A target band gap in crystals of space group P4_32_12

Here's the question. We have 9 crystals of space group P4_32_12. Which one has a band gap of 6.7 eV, within 0.2 eV? We calculate the band gap with PBE in GPAW, one candidate at a time.

What we know going in is the mean atomic mass of every candidate:

```json
[
  {"candidate": "Ge", "mean atomic mass (u)": 72.6},
  {"candidate": "C", "mean atomic mass (u)": 12.0},
  {"candidate": "SO2", "mean atomic mass (u)": 21.4},
  {"candidate": "SeO2", "mean atomic mass (u)": 37.0},
  {"candidate": "GeO2", "mean atomic mass (u)": 34.9},
  {"candidate": "TeSe2", "mean atomic mass (u)": 95.2},
  {"candidate": "CO2", "mean atomic mass (u)": 14.7},
  {"candidate": "SiO2", "mean atomic mass (u)": 20.0},
  {"candidate": "CdP2", "mean atomic mass (u)": 58.1}
]
```

For crystals of space group P4_32_12, a higher mean atomic mass mostly goes with a smaller band gap. That is what earlier results show. So it guides our choice.

The first run is GeO2, and it gives 3.1 eV.

Below target. Next is CO2, whose mean atomic mass is lower, at 14.7 u. We get 6.6 eV.

Good. This is the crystal we wanted.